### Tuning the volume per atom of NiCu2Ag (I-4m2) by strain along [110] under uniaxial stress

We look for the strain along [110] under uniaxial stress that brings the volume per atom of NiCu2Ag (I-4m2) to 12.402 Å³, within 0.009 Å³, calculating each setting with PBEsol in VASP 6.6.1. Only the settings -2.4, -1.2, 0, +1.2 and +2.4 % are available, so the search is limited to these values.

The first run, at +1.2 %, gives 12.450 Å³. The current value is too high. From physics, stretching a crystal usually gives it more volume. That points us to -1.2 %, and the run gives 12.360 Å³. Following a straight line through the two latest results, the target should lie near -0.1 %. The run at 0 %, the nearest setting, gives 12.408 Å³. That result is close enough to the target of 12.402 Å³, and we stop after three runs.

Below is the full list of runs, kept in the order in which they were done.

```
strain (%)	volume per atom (Å³)
1.2	12.450
-1.2	12.360
0	12.408
```